At which biaxial strain in the (0001) plane does the band gap of Ca5As3H (P6_3/mcm) come to 0.453 eV, to within 0.006 eV? Calculations with PBE in GPAW are used to answer this. Calculations are available only at the following settings: -2, -1, 0, +1 and +2 %.

A first calculation at -2 % returns 0.537 eV.

At the extreme setting used first, the value was too high. This leaves only the settings on one side to be tried. The run at 0 % gives 0.480 eV.

The straight line defined by the last two runs meets the target at approximately +0.9 %. The next run is therefore made at +1 %, the nearest available setting, giving 0.455 eV.

This is close enough to the target of 0.453 eV to satisfy the tolerance. The search therefore ends, having required three runs.